## Strain along [1-100] under uniaxial stress needed for a given minimum direct gap in GaIn3Se4 (P3m1)

At which strain along [1-100] under uniaxial stress does the minimum direct gap of GaIn3Se4 (P3m1) reach 0.43 eV, within 0.01 eV? Calculations with PBE+D3(BJ) in GPAW 26.7.0 answer this. Calculations can be done for -1.5, -1, -0.5 and 0 % and for no other setting.

The search begins with a run at −1.5 %, which gives 0.46 eV. The first run at an extreme setting gave a value that was too high. This leaves settings on one side only. We therefore try −0.5 %. The result is 0.39 eV. A linear estimate from the last two runs points to about −1.07 %. We run at −1 %, the closest setting available. The result is 0.43 eV. This result meets the target. The search stops after three runs.

Here are the runs described above, listed in the order made.

```
strain (%),minimum direct gap (eV)
-1.5,0.46
-0.5,0.39
-1,0.43
```